Among 10 crystals that contain tellurium, we seek one with a density of 6.4 g/cm³ within 0.1 g/cm³. The density is calculated for one candidate at a time with SevenNet-l3i5 in SevenNet 0.13.0. The candidates and their known mean atomic mass are listed as follows.

| candidate | mean atomic mass (u) |
|---|---|
| Zn3CdTe4 (P3m1) | 102 |
| Cd2TeSe (P-4m2) | 108 |
| Cu2SiTe3 (Imm2) | 90 |
| InSbTe3 (Immm) | 124 |
| SiTeS (I2_12_12_1) | 63 |
| MnZnTe2 (P312) | 94 |
| Y4PTe3 (Pm-3m) | 96 |
| Pb4TeS3 (Pm-3m) | 132 |
| ZnAl2Te2Se2 (C2) | 76 |
| Zn3Cd2Te2S3 (R3m) | 77 |

Within crystals that contain tellurium, a higher mean atomic mass has mostly been found together with a higher density in previous results, and this observation informs which candidate is examined next. Calculation of the density of Zn3CdTe4, the first candidate, gives 5.4 g/cm³. The result being too low, the search proceeds to InSbTe3, whose mean atomic mass of 124 u is higher. It returns 6.4 g/cm³. With this result, the desired crystal has been found after two runs in total.